I ask at which biaxial strain in the (001) plane the in-plane stress of ZrHf3N4 (Cmmm) reaches 6.48 GPa, within 0.70 GPa, and answer it with MACE-MPA-0 calculations in MACE. I can only run calculations at the following settings: -1.5, -0.75, +0.75 and +1.5 %.

Beginning with +0.75 %, I get 3.27 GPa. With the value too low at this point, I use the fact that more stretching needs more tensile stress. Accordingly I run +1.5 % next, which gives 6.32 GPa. This result lies close enough to 6.48 GPa, and the search ends after two runs.